For GeSiC2 (C2/m), which pressure gives a mean nearest-neighbour distance of 1.779 Å, to within 0.001 Å? Calculations with PBE, run in Quantum ESPRESSO 7.5, will tell us. The set of available settings is limited to 0, 1.5, 3 and 6 GPa.

A first run at 0 GPa yields 1.786 Å. Our value is too high. It is known that pressure usually brings the atoms closer together, so the search continues with 1.5 GPa. This gives 1.782 Å. From a straight line through the two most recent points, the target lies near 2.6 GPa. At 3 GPa, the nearest available setting, the result is 1.777 Å. Between 1.5 GPa and 3 GPa the result passes through 1.779 Å, but neither setting gives a value within the tolerance. The nearer one is 3 GPa, with 1.777 Å. On a straight line between the two results, the target would sit at approximately 2.4 GPa.

The following table gathers the runs described above, listed in the order they were done.

```
pressure (GPa)  mean nearest-neighbour distance (Å)
0                                             1.786
1.5                                           1.782
3                                             1.777
```